Calculations with MACE-MPA-0+D3(BJ) in MACE, one candidate at a time, are used to find which of 8 crystals of space group R3c has an elastic constant C11 of 378.6 GPa, allowing 5.0 GPa.

Previous calculations supply the starting point here, namely the volume per atom of each candidate:

| candidate | volume per atom (Å³) |
|---|---|
| ScGaO3 | 10.73 |
| ScInO3 | 12.39 |
| NbCuS3 | 17.78 |
| LiNbO3 | 10.81 |
| GaInO3 | 11.21 |
| LuGaO3 | 11.33 |
| ZrZnO3 | 11.97 |
| ScAlO3 | 9.79 |

For crystals of space group R3c, previous calculations show that those with a larger volume per atom usually have a lower elastic constant C11, and the search makes use of this trend. The search starts with NbCuS3, which gives 57.8 GPa. The result falls short, which calls for a crystal with a smaller volume per atom. The choice falls on ScAlO3, at 9.79 Å³, and the calculation gives 378.5 GPa. This is within the tolerance of the target value, so this crystal is the answer.